For Ge2SeS (single layer), I searched for the biaxial strain in its plane that gives an electron affinity of 3.336 eV within 0.004 eV, using WC in GPAW 26.7.0. The setting can only take the values -2, -1, 0, +1 and +2 %.

A first run at 0 % yields 3.356 eV. That is too high, and one run does not show which direction helps, so I ran +1 % as well: 3.426 eV. Reversing direction to -2 % gives 3.339 eV. This meets the target within the tolerance. Total: three runs.